### In search of the right pressure: the minimum optical phonon frequency of SiC (Pnnm)

The aim here is to find the pressure at which SiC (Pnnm) attains a minimum optical phonon frequency of 181.3 cm⁻¹, to within 1.0 cm⁻¹. The answer comes from calculations with PBEsol, run in GPAW. Calculations are available only at the following settings: 0, 4, 8, 12 and 16 GPa.

An initial run is made at 0 GPa, and it gives 190.9 cm⁻¹. Since the first run already used an extreme setting and its result came out too high, there was no choice about the direction of the next step. That step was 4 GPa, with a result of 186.0 cm⁻¹. A straight line through the previous two results meets the target at approximately 7.8 GPa. Running at the nearest available setting, 8 GPa, gives 180.7 cm⁻¹. With this result inside the tolerance, the search is complete after three runs.